### Setting the volume per atom of Ti2NbAl5 (Pmm2) through the biaxial strain in the (100) plane

Here is the question. At which biaxial strain in the (100) plane does the volume per atom of Ti2NbAl5 (Pmm2) reach 15.980 Å³, within 0.030 Å³? We answer it with PBE calculations in GPAW 26.7.0. The catch is that runs exist for -3, -2, -1 and 0 % and for nothing in between.

We start at 0 %. The result is 16.166 Å³.

Right now we are too high. From physics, stretching a crystal usually gives it more volume. So the next run should use -1 %. That run gives 15.984 Å³.

That is close enough to the target. The search took two runs.